**Searching among crystals that contain calcium for a given effective electron mass**

Which of 9 crystals that contain calcium has an effective electron mass of 0.40 mₑ, within 0.02 mₑ? To find out, the effective electron mass is calculated with PBEsol in Quantum ESPRESSO for one candidate at a time. The table that follows lists the band gap of each candidate, taken from earlier calculations.

```
candidate	band gap (eV)
CaBr2 (Pnnm)	4.5
CaAlInO4 (R3m)	2.2
CaZn2As2 (P-3m1)	0.4
Ca4SeS3 (Pm-3m)	2.1
BaCaZr2O6 (Amm2)	3.4
Ca12As3PN4 (Pm)	0.9
Ca2SbI (R-3m)	1.0
Ca2TiSnO6 (P4/mmm)	1.8
CsCaF3 (cubic perovskite)	7.1
```

Within crystals that contain calcium, earlier results show the effective electron mass mostly rising as the band gap does, so that a larger band gap points to a larger effective electron mass. This guides the selection. Calculated first, Ca12As3PN4 has an effective electron mass of 0.36 mₑ. Below the target as it is, this result calls for a crystal with a larger band gap. The choice falls on Ca2SbI, with 1.0 eV, which gives 0.37 mₑ. Being too low, the value points to a larger band gap. Accordingly, Ca4SeS3 (2.1 eV) is calculated next, giving 0.39 mₑ. This crystal is the one sought, and the search ends after three runs.